**Which of the crystals of space group P-42m has the wanted elastic constant C44**

This entry searches 8 crystals of space group P-42m for one with an elastic constant C44 of 267.12 GPa, within 7.00 GPa. Each candidate is calculated in turn with PBE in the unnamed code.

Earlier calculations already give the formation energy for every candidate, as listed here.

```
candidate  formation energy (eV/atom)
GeSnC14                          1.02
GeSnC6                           1.20
Sc2HgS4                         −1.21
Li6WSnS8                        −0.89
Li6WSiS8                        −0.99
Al4SbAs2P                       −0.41
Si14GeSn                         0.04
Li6WGeS8                        −0.91
```

Among crystals of space group P-42m, a higher formation energy has mostly gone with a higher elastic constant C44 in earlier results. That is a useful guide for picking the next candidate.

The first candidate is Sc2HgS4, and its elastic constant C44 comes out as 13.12 GPa. That is below the target. Next comes GeSnC14, with a higher formation energy of 1.02 eV/atom, and it gives 267.65 GPa. So this is the crystal in question, and the search stops after two runs.